Search among crystals of space group P-4m2 for a target minimum direct gap

The search concerns 12 crystals of space group P-4m2, of which one with a minimum direct gap of 3.855 eV (within 0.200 eV) is wanted. Each minimum direct gap is calculated separately with PBE in GPAW. Prior to these calculations, the structures had been relaxed with r2SCAN. Each candidate is listed below with its mean atomic mass, known in advance.

```
candidate      mean atomic mass (u)
Si3Ge                          39.2
Hf4SiGeSn2O16                  54.5
ZrTi3O8                        30.2
ZrSiO4                         30.6
ZnCdTe2                       108.2
Si3GeO8                        23.7
ZrHfO4                         55.6
ZrGeO4                         38.0
ZrSi3O8                        25.3
Si3SnO8                        27.6
ZrTiO4                         33.8
Cd2TeSe                       107.8
```

It is known from earlier results for crystals of space group P-4m2 that the minimum direct gap is mostly smaller when the mean atomic mass is higher. The search is directed accordingly.

1. ZrSi3O8 is calculated first and yields 4.704 eV.
2. This is too high, so a crystal with a higher mean atomic mass is taken next: Si3Ge, with 39.2 u. It gives 0.720 eV.
3. With a straight line through the last two results, the target is placed at a mean atomic mass of about 28.3 u. Of the candidates left, Si3SnO8 is nearest, at 27.6 u, and the result is 3.651 eV.

The search was stopped after three runs. A mean atomic mass between 25.3 u and 27.6 u is indicated for the wanted crystal, but none of the remaining candidates lies in that interval. The nearest value, 3.651 eV, was found for Si3SnO8.